The biaxial strain in the (0001) plane at which NiPtTe2 (R3m) reaches a desired mean nearest-neighbour distance

To find where the mean nearest-neighbour distance of NiPtTe2 (R3m) comes to 2.544 Å, within 0.002 Å, we vary the biaxial strain in the (0001) plane and calculate each setting with PBEsol in GPAW 26.7.0. Only the settings -1.6, -0.8, 0, +0.8 and +1.6 % are available for calculation.

A first calculation at 0 % yields 2.529 Å. The value so far is too low. Since stretching a crystal usually moves its atoms apart, the next run moves to +0.8 %, which gives 2.537 Å.

A straight line through the last two runs reaches the target at about +1.50 %. The nearest available setting is +1.6 %, and it gives 2.545 Å. That meets the target of 2.544 Å within the tolerance, so no further runs are needed.